Which of 9 crystals of three elements has a maximum zone-centre phonon frequency without LO shift of 121.9 cm⁻¹, within 30.0 cm⁻¹? We calculate the maximum zone-centre phonon frequency without LO shift with PBEsol in the unnamed plane-wave code, one candidate at a time. Here is the mean atomic mass of each candidate. These values are already known.

| candidate | structure | mean atomic mass (u) |
|---|---|---|
| MgGeN2 | P3m1 | 31.2 |
| TaVN2 | P-6 | 65.0 |
| TiAl4Cu | I4/mmm | 36.6 |
| Ca2Ni2O5 | P4/mmm | 30.8 |
| Ga3InN4 | C2/m | 47.5 |
| RbAuTe2 | P6_3/mmc | 134.4 |
| GaIn6P7 | R3m | 69.7 |
| InCuAg2 | I-4m2 | 98.5 |
| Lu3NbO7 | Pnma | 66.3 |

To choose, we use what earlier results show for crystals of three elements. Those with a higher mean atomic mass mostly have a lower maximum zone-centre phonon frequency without LO shift.

1. The first candidate is Ga3InN4. Its maximum zone-centre phonon frequency without LO shift comes out as 626.1 cm⁻¹.
2. Too high. The next candidate should have a higher mean atomic mass. We choose InCuAg2, whose mean atomic mass is 98.5 u, and get 175.7 cm⁻¹.
3. We are above the target. So we look for a higher mean atomic mass. RbAuTe2, at 134.4 u, gives 129.3 cm⁻¹.

The search is over after three runs: this crystal is the one we were looking for.